I looked for the pressure that brings the mean nearest-neighbour distance of Pt3Sn (Cu3Au type) to 2.8090 Å, within 0.0020 Å, using PBEsol in SIESTA 5.4.2 and trying one setting after another. I should add that I can only run the calculations at 0, 2, 4, 6 and 8 GPa and at nothing in between.

The first setting was 0 GPa, with a result of 2.8389 Å. The value so far was too high, and since pressure usually brings the atoms closer together, the next setting had to lie on the side that corrects this. I chose 4 GPa, which gave 2.8224 Å.

A straight line through the last two runs reaches the target at about 7.2 GPa, and the nearest setting available is 8 GPa, which gave 2.8089 Å. Since this lies within the tolerance, the search was complete after three runs.